The goal is a volume per atom of 17.04 Å³ for La2Zn17 (R-3m), give or take 0.01 Å³. The question is what strain along [1-100] under uniaxial stress gets there. We use PBE calculations in VASP to find out. Runs were possible at a fixed set of settings only. These were 0, +0.75, +1.5 and +2.25 %.

A first calculation at 0 % gives 16.89 Å³. The search tries +1.5 % next and gets 17.04 Å³. The reason for this choice is simple. The value was too low, and stretching a crystal usually gives it more volume. This is close enough to the target of 17.04 Å³. The search stops after two runs.